Target: a band gap of 1.58 eV, within 0.20 eV, among 9 crystals of space group P2_1/m that contain oxygen. Method: PBE in CP2K 2026.2, one candidate per run. The table below summarises the formation energy for each candidate, taken from earlier calculations.

| candidate | formation energy (eV/atom) |
|---|---|
| Y2Si2O7 | -3.2536 |
| LaLuO3 | -3.3713 |
| InAg2AuO2 | -0.1687 |
| ZrNbO4 | -2.8246 |
| GeSnO4 | -1.3515 |
| BSbO3 | -1.6064 |
| YHO2 | -2.6617 |
| LaHO2 | -2.5538 |
| HfGeO4 | -2.4619 |

In earlier results for crystals of space group P2_1/m that contain oxygen, those with a higher formation energy mostly had a smaller band gap. This trend is used to decide which candidate to try next.

Candidate 1 is BSbO3, giving 3.47 eV. The value is too high. We move to a higher formation energy and take InAg2AuO2 (-0.1687 eV/atom), which gives 0.00 eV. Since the value is too low, the next crystal should have a lower formation energy. The choice is GeSnO4, at -1.3515 eV/atom, and it yields 0.75 eV. The search is concluded at this step. Given the rule that guided it and the values obtained, the formation energy sought lies between -1.6064 eV/atom and -1.3515 eV/atom. Among the candidates that have not been tried, there is none in this range. For comparison, the closest result was that of GeSnO4, at 0.75 eV, after three runs in total.